At which biaxial strain in the (001) plane does the volume per atom of ZrHf3O8 (Amm2) reach 11.498 Å³, within 0.030 Å³? Calculations with r2SCAN in the unnamed code answer this. Settings other than 0, +1, +2 and +3 % are not available.

First run: 0 %, with 11.144 Å³.

With the value too low and given that stretching a crystal usually gives it more volume, the next run uses +2 %. It gives 11.503 Å³.

This meets the target within the tolerance, and no further runs are needed.

Between the runs, interpolation gives 11.498 Å³ at about +1.97 %.